## Tuning the minimum optical phonon frequency of Au3Pt2 (R-3m) by biaxial strain in the (0001) plane

Goal: a minimum optical phonon frequency of 34.12 cm⁻¹ for Au3Pt2 (R-3m), within 0.60 cm⁻¹, set by biaxial strain in the (0001) plane. All runs are PBEsol calculations in the unnamed code. Permitted settings for the runs are -2, -1, 0, +1 and +2 %. Intermediate values are not available.

The search begins at 0 %, with a result of 32.99 cm⁻¹. The result falls short of the target. A second run at -2 %, to find the direction, gives 26.78 cm⁻¹. Reversing direction to +1 % gives 36.03 cm⁻¹. Look at 0 % and +1 %. No other setting lies between them. The target of 34.12 cm⁻¹ falls between their results. But both results miss the tolerance. So the search ends with 0 % as the closest, at 32.99 cm⁻¹. Drawing a straight line between the two results gives about +0.4 %.